PBE calculations with VASP locate the thickness of a film with (110) faces giving GaAs (zinc blende) a band gap of 1.5 eV (tolerance 0.1 eV). Calculations are available only at 4.1, 10.2, 16.3 and 22.4 Å.

At 16.3 Å, the result is 0.7 eV.

The result lies below the target. To find the direction, we calculate at 10.2 Å and obtain 0.8 eV.

The last step did not go far enough. The next run, at 4.1 Å, gives 1.5 eV.

This meets the target of 1.5 eV within tolerance, ending the search after three runs.